To find the thickness of a hydrogen-capped film with (111) faces that gives Si (diamond) an ionisation energy of 4.72 eV within 0.01 eV, I ran a series of PBEsol calculations with CP2K. I could run the calculations only at the following settings: 6.3, 9.4, 12.6 and 15.7 Å.

At 9.4 Å, the first calculation yielded 4.78 eV. The value was too high. Since one run alone does not indicate the direction, a second run followed at 12.6 Å, giving 4.72 eV. The target is met at 12.6 Å, with 4.72 eV.